The target was a maximum zone-centre phonon frequency without LO shift of 435 cm⁻¹, within 10 cm⁻¹, among 11 crystals that contain tellurium. Calculations used PBEsol in VASP 6.6.1, one candidate at a time.

For reference, the candidates' mean nearest-neighbour distances from earlier calculations were as follows.

\begin{tabular}{lr}
\hline
candidate & mean nearest-neighbour distance (Å) \\
\hline
ScAuTe2 (R-3m) & 2.6355 \\
In3CuP2Te2 (P-4m2) & 2.5546 \\
Mg2Zn2Te3S (Cm) & 2.5290 \\
Sc2TeO2 (I4/mmm) & 2.3187 \\
MgZn2Te3 (I-4m2) & 2.6620 \\
AlInHgTe2S2 (C2) & 2.4530 \\
Cs2TeBr6 (Fm-3m) & 2.9603 \\
TiPbTeO2 (P4mm) & 2.2149 \\
ZnCdTeSe (Pmm2) & 2.5636 \\
LaTe (NiAs type) & 3.2264 \\
Na2Li2TeO (R-3m) & 2.4657 \\
\hline
\end{tabular}

Among crystals that contain tellurium, a larger mean nearest-neighbour distance had mostly gone with a lower maximum zone-centre phonon frequency without LO shift in earlier results. The search used this as a guide, within crystals that contain tellurium only. The search began with Mg2Zn2Te3S, which gave 342 cm⁻¹. Too low. A smaller mean nearest-neighbour distance was sought, and Sc2TeO2, at 2.3187 Å, gave 558 cm⁻¹. A straight line through the two latest results set the target near a mean nearest-neighbour distance of 2.4385 Å, so AlInHgTe2S2, at 2.4530 Å, was calculated next. It gave 434 cm⁻¹. With this result inside the tolerance, the crystal was identified and no further candidates were examined. The search used three runs.